This search looks for the biaxial strain in the (001) plane that gives NaLaTi2O6 (I-42m) a strain normal to the plane of 1.9 %, to within 0.2 %. Each run is a PBEsol calculation in GPAW. Runs can be made at -2.4, -1.2, +1.2 and +2.4 % only.

The first run is made at −1.2 %. The result is 0.9 %. The result so far was too low. Since a crystal that is stretched in a plane usually gets thinner across it, the next run used −2.4 %. It gave 1.8 %. This is close enough to the target. The search took two runs in all.